# Finding the strain along [100] under uniaxial stress that gives SnSe (Pnma) a target density

Target: a density of 5.63 g/cm³ ± 0.01 g/cm³ for SnSe (Pnma). The setting varied is strain along [100] under uniaxial stress, and each run is an rVV10 calculation in the unnamed plane-wave code. The available settings are limited to -1.6, -0.8, 0, +0.8 and +1.6 %.

A first calculation at 0 % returns 5.69 g/cm³.

The current value is too high, and stretching a crystal usually lowers its density. The search therefore continued with +1.6 %, which produced 5.63 g/cm³.

The result falls within the tolerance, which completes the search.